Among 10 crystals that contain tin, we looked for a crystal whose maximum zone-centre phonon frequency without LO shift came to 675.7 cm⁻¹, to within 20.0 cm⁻¹, running SevenNet-0 in SevenNet for one candidate at a time. The table below gave the mean atomic mass of each candidate, known before the search started.

```
candidate           mean atomic mass (u)
CuSn2O3 (Cmm2)                        58
Ge3Sn (P-4m2)                         84
Co3Pd4Sn4 (P3m1)                      98
SrZnSn2O6 (P4/mmm)                    49
Si7Ge4Sn (Cm)                         50
SnO2 (P4_2/mnm)                       50
KLaSn2O6 (P4/mmm)                     51
Si4GeSnN8 (Pm)                        30
LiSn2BiO6 (R3)                        55
Si3Ge3Sn2 (Pm)                        67
```

We relied on a trend from earlier results for crystals that contain tin: a higher mean atomic mass mostly came with a lower maximum zone-centre phonon frequency without LO shift. We picked SnO2 to start with, and it came out at 699.0 cm⁻¹. The value was too high. Next came KLaSn2O6, a crystal with a higher mean atomic mass (51 u), and it gave 715.6 cm⁻¹. Against the rule, KLaSn2O6 ended up further from the target, a reminder that mean atomic mass was not everything. We carried on. With the result above the target, we chose LiSn2BiO6, which had a higher mean atomic mass at 55 u, and got 668.5 cm⁻¹. So this crystal was the one, and the search ended.